### Setting the biaxial strain in the (010) plane so that AlGaIn2O6 (Cm) has the required minimum direct gap

Which biaxial strain in the (010) plane gives AlGaIn2O6 (Cm) a minimum direct gap of 2.540 eV, within 0.007 eV? Runs with r2SCAN in VASP 6.6.1 settle this. Only -0.5, 0, +0.5 and +1 % may be used as settings for the runs.

At 0 % the result is 2.584 eV. The result is too high. To find the direction a second run is needed: at -0.5 % it gives 2.628 eV.

A linear estimate from the last two runs puts the target near +0.50 %. We take the closest setting, +0.5 %, and obtain 2.537 eV. That is close enough to the target, so we stop here.

For reference, all of the runs are set out below in the order in which they were made.

```
strain (%)  minimum direct gap (eV)
0                             2.584
-0.5                          2.628
0.5                           2.537
```